### Selection from crystals that contain magnesium by minimum direct gap

Calculations with HSE06@PBE in GPAW were used to find, among 12 crystals that contain magnesium, one whose minimum direct gap is 0.92 eV, within 0.10 eV. One candidate was calculated at a time. The crystal structures had been relaxed with PBEsol before these calculations were made. Below, each candidate is given with its mean atomic mass, which was known in advance.

| candidate | mean atomic mass (u) |
|---|---|
| MgZnHg2S4 (Pmm2) | 77 |
| MgZnSe2 (R-3m) | 62 |
| Mg3Br4F2 (I4/mmm) | 48 |
| Mg2CdO3 (C2/m) | 35 |
| MgCdSe2 (R3m) | 74 |
| MgAg2SiSe4 (I-4) | 73 |
| MgCl2 (P6_3/mmc) | 32 |
| Mg3SeS2 (I-4m2) | 36 |
| Mg2Hg2SeS3 (P3m1) | 78 |
| MgSiN2 (R3m) | 20 |
| MgAg2SiS4 (I-4) | 50 |
| MgCdSn2O6 (R3) | 47 |

Among crystals that contain magnesium, earlier results indicate that the minimum direct gap is mostly smaller where the mean atomic mass is higher. This served as a guide in the search.

The first calculation was done for Mg2CdO3 and gave a minimum direct gap of 3.93 eV.

Too high a result was obtained, and the next candidate, Mg2Hg2SeS3, was picked for its higher mean atomic mass of 78 u. Its result is 0.98 eV.

The tolerance is met, so this is the crystal that was being looked for.